Finding the number of layers at which SnSeS (P3m1) reaches a target minimum direct gap

Here the number of layers is varied until the minimum direct gap of SnSeS (P3m1) comes to 1.228 eV, allowing 0.020 eV either way. Each run is a PBE+D3(BJ) calculation in GPAW. Only the following settings can be run: 1, 2, 3 and 5 layers.

Starting at 1 layer, the calculation gives 1.397 eV.

At an end of the range, the first value was too high. There is nothing further out to try, so the search steps inward to 3 layers, where the value is 1.102 eV.

Going between 1 layer and 3 layers, where the target must lie, the run at 2 layers gives 1.233 eV.

This result is close enough to 1.228 eV, and the search ends after three runs.